A screen of crystals of two elements for a chosen maximum zone-centre phonon frequency without LO shift

Among 12 crystals of two elements, one with a maximum zone-centre phonon frequency without LO shift of 122.4 cm⁻¹, within 30.0 cm⁻¹, was searched for by calculating candidates one by one with PET-OMAD-S in UPET 0.3.1. Already known for all candidates, the mean atomic mass is shown below.

| candidate | mean atomic mass (u) |
|---|---|
| NbGa3 (I4/mmm) | 75.5 |
| SbF3 (Fm-3m) | 44.7 |
| ScAu4 (I4/m) | 166.6 |
| Bi4Sb (I4/mmm) | 191.5 |
| NiSe (P4_2/mmc) | 68.8 |
| B13C2 (R-3m) | 11.0 |
| GeO2 (rutile) | 34.9 |
| LaSb (rock salt) | 130.3 |
| TaCo3 (Cu3Au type) | 89.4 |
| K3P (P6_3/mmc) | 37.1 |
| RhIr (P4/mmm) | 147.6 |
| GaP (wurtzite) | 50.3 |

In earlier results for crystals of two elements, those with a higher mean atomic mass were mostly found to have a lower maximum zone-centre phonon frequency without LO shift, and the candidates were selected accordingly.

1. For NbGa3, the first candidate, the calculated maximum zone-centre phonon frequency without LO shift is 235.6 cm⁻¹.
2. With the value above the target, we turned to TaCo3, whose mean atomic mass is higher at 89.4 u, giving 262.4 cm⁻¹.
3. Contrary to expectation, TaCo3 brought the result further away. Other factors besides the mean atomic mass play a role, and the search goes on. Being too high, the value calls for a higher mean atomic mass. For LaSb, with 130.3 u, the result is 108.3 cm⁻¹.

Since its value matches the target of 122.4 cm⁻¹ within the tolerance, this crystal is the one that was looked for.